Picking one of the crystals of three elements by its effective hole mass

The task is to find, among 12 crystals of three elements, a crystal whose effective hole mass is 0.29 mₑ to within 0.04 mₑ. Each candidate is calculated in turn with PBE+D3(BJ), using GPAW.

For every candidate the minimum direct gap is known from earlier calculations, and the table below summarises these values.

\begin{tabular}{lrr}
\hline
candidate & structure & minimum direct gap (eV) \\
\hline
Be2AsI & P3m1 & 2.034 \\
GeSn3S8 & P2/m & 0.997 \\
Ga3TeSe2 & Cm & 0.586 \\
Zn2SeS & P-4m2 & 1.646 \\
SbAsF6 & Pm & 5.057 \\
ZnHgS2 & P3m1 & 0.496 \\
SiSnS4 & P3m1 & 1.250 \\
Al2AsP & P-4m2 & 1.440 \\
Zr4SeS7 & Pm & 0.697 \\
MoAsBr & R3m & 0.788 \\
ZrPCl & P3m1 & 1.901 \\
BaMg2P2 & P-3m1 & 1.722 \\
\hline
\end{tabular}

Earlier results for crystals of three elements show that those with a larger minimum direct gap mostly have a larger effective hole mass, and we use this to guide the choice of candidates. We start with BaMg2P2, whose effective hole mass comes out as 0.34 mₑ. Too high. A crystal with a smaller minimum direct gap should bring us closer, so we try Zn2SeS with 1.646 eV, which gives 0.31 mₑ. This matches the target of 0.29 mₑ, so the search stops after two runs.